The question is at which strain along [111] under uniaxial stress the volume per atom of Rb3Bi (Fm-3m) reaches 46.813 Å³, within 0.040 Å³. Calculations with PBE+D3 in VASP 6.6.1 answer it. Runs are available only at the following settings: -0.75, 0, +0.75 and +1.5 %.

A first calculation at -0.75 % yields 46.073 Å³.

It is known that stretching a crystal usually gives it more volume. The value reached so far is too low. The next run therefore uses 0 %. Its result is 46.328 Å³.

A straight line through the last two runs reaches the target at about +1.43 %. The nearest available setting is +1.5 %. It gives 46.838 Å³.

The tolerance is met. The search is complete after three runs.